## Tuning the density of Ti4CN3 (Pm-3m) by pressure

Goal: the pressure at which the density of Ti4CN3 (Pm-3m) reaches 5.497 g/cm³, within 0.010 g/cm³. Calculations use GFN1-xTB in tblite. Calculations can be done for 0, 2.5, 5, 7.5 and 10 GPa and for no other settings.

The search starts at 0 GPa, which gives 5.436 g/cm³.

Pressure raises the density. The value so far is too low. So 2.5 GPa is tried next. It gives 5.491 g/cm³.

The target was 5.497 g/cm³. This result is within the tolerance. No further runs are needed.